We searched for the strain along [010] under uniaxial stress at which AgPtMo2 (Pmm2) had a Fermi velocity of 3.96 ×10⁵ m/s, allowing a deviation of 0.01 ×10⁵ m/s. All runs used LDA in VASP 6.6.1. We could only run calculations at -3.6, -2.4, -1.2 and 0 %, so we limited the search to these settings.

Our first run was at 0 %. It gave 3.86 ×10⁵ m/s.

We had started at one end of the range, and the result there was already too low. Because no setting lay further out on that side, the search could only continue in the other direction. The next run used -2.4 % and returned 3.97 ×10⁵ m/s.

This was within the tolerance, so the search stopped here.